A minimum direct gap of 3.9 eV, within 0.2 eV, is the target for a search among 8 crystals that contain nitrogen. Each candidate is calculated in turn with MS2 in GPAW 26.7.0. The table below lists the known mean atomic mass of each candidate.

| candidate | structure | mean atomic mass (u) |
|---|---|---|
| ScGaN2 | P3m1 | 36 |
| YScN2 | P3m1 | 40 |
| AlN | rock salt | 20 |
| YScAl2N4 | P4mm | 30 |
| GaBN2 | R3m | 27 |
| BN | NiAs type | 12 |
| GaAlN2 | P-4m2 | 31 |
| ScN | P6_3/mmc | 29 |

Earlier results for crystals that contain nitrogen show that those with a higher mean atomic mass mostly have a smaller minimum direct gap. For crystals that contain nitrogen, this is used to guide the choice.

Calculation of the first candidate, GaAlN2, yields 2.9 eV. A lower mean atomic mass is sought because the last value is too low. The candidate GaBN2 (27 u) is taken and gives 3.1 eV. With the result too low, AlN is calculated next, as its mean atomic mass of 20 u is lower. The value obtained is 6.2 eV. No crystal was found. The mean atomic mass sought was narrowed to the range from 20 u to 27 u by the results and the guiding rule, and no untried candidate falls within it. The closest value, 3.1 eV, was recorded for GaBN2.